This search aimed to find the biaxial strain in the (001) plane that brings the density of Ba2TiSnO6 (P4/mmm) to 6.46 g/cm³, within 0.01 g/cm³. All runs used PBE in Quantum ESPRESSO 7.5. The possible settings were -3, -2, -1 and 0 %, and runs were restricted to these.

At -3 %, the first calculation gave 6.70 g/cm³. Because stretching a crystal usually lowers its density and the last result was too high, the next setting followed directly: -1 %. Its run gave 6.53 g/cm³.

A linear estimate from the last two runs gave about -0.2 %. At 0 %, the nearest available setting, the result was 6.45 g/cm³. The value was within the tolerance, so we stopped after three runs.

All runs described above are listed below in the order in which they were made.

```
strain (%)	density (g/cm³)
-3	6.70
-1	6.53
0	6.45
```